Here's the question. We have 15 films with (010) faces that contain molybdenum. Which one has a surface energy of 2.8 J/m², within 0.1 J/m²? We calculate the surface energy with r2SCAN in VASP 6.6.1, one candidate at a time.

The table below shows the mean nearest-neighbour distance for each candidate. We have these from earlier calculations.

```
candidate       crystal structure    film  mean nearest-neighbour distance (Å)
Ta2WMoSi8(010)               Cmm2   8.0 Å                               2.5210
Ta2WMo2(010)                 Fmmm   9.1 Å                               2.7221
Mo2Si3Ge(010)                Amm2   9.1 Å                               2.5444
NbWMo(010)                   Fmm2   4.5 Å                               2.6056
HfMoO5(010)                    Cm   3.8 Å                               1.8515
WMoSi3Ge(010)                Amm2   6.8 Å                               2.5381
Ti2Mo2CN(010)                Imm2   6.3 Å                               2.0257
TiMoP2(010)                  Imm2   9.8 Å                               2.4223
HfNb2MoC4(010)               C2/m   6.3 Å                               2.0845
WMoSi4(010)                  Cmmm  11.7 Å                               2.5414
WMo2(010)                    Fmmm   6.7 Å                               2.6744
MoAsP(010)                 Cmc2_1  22.9 Å                               2.3615
ZrMo2N3(010)               Cmc2_1  15.0 Å                               2.1542
W3MoSi8(010)                 Cmmm   7.8 Å                               2.5229
W5Mo(010)                    Cmmm   6.7 Å                               2.6866
```

Earlier results on films with (010) faces that contain molybdenum tell us something. Mean nearest-neighbour distances and surface energies mostly rise together there. A larger mean nearest-neighbour distance points to a higher surface energy. That guides the search. First candidate: MoAsP(010). Result: 1.1 J/m². The value is too low, so we move to a larger mean nearest-neighbour distance. We take Ta2WMo2(010) (2.7221 Å) and get 2.8 J/m². That matches 2.8 J/m². This is the one. It took two runs.